## Looking through crystals of space group Pm for the right mean nearest-neighbour distance

To find which of 11 crystals of space group Pm reaches a mean nearest-neighbour distance of 1.93 Å (within 0.03 Å), I calculated candidates one after the other using PBEsol in the unnamed code. Here are the known values of the mean atomic mass for all the candidates.

```
candidate     mean atomic mass (u)
CrAg6GeS8                    64.27
Zr3TiPt4Si4                 101.18
CuAg4PdSn2                  104.86
Co3CuAg2Ir6                 134.12
CsKAg4IBrCl4                 79.34
Pt8Si3Ge                    143.13
SiGeSnN4                     39.35
Ni7PdSi4Ge4                  57.51
MgZn2CdO4                    41.43
YMgGaSnN4                    44.71
Mg2ZnCuO4                    30.19
```

To choose, I relied on what earlier results show for crystals of space group Pm: where the mean atomic mass is higher, the mean nearest-neighbour distance is mostly larger too.

1. First up was CuAg4PdSn2, with a result of 2.81 Å.
2. Too high, so I picked Mg2ZnCuO4, whose mean atomic mass of 30.19 u is lower. Its result was 1.93 Å.

This one fits, and the search ended after two runs.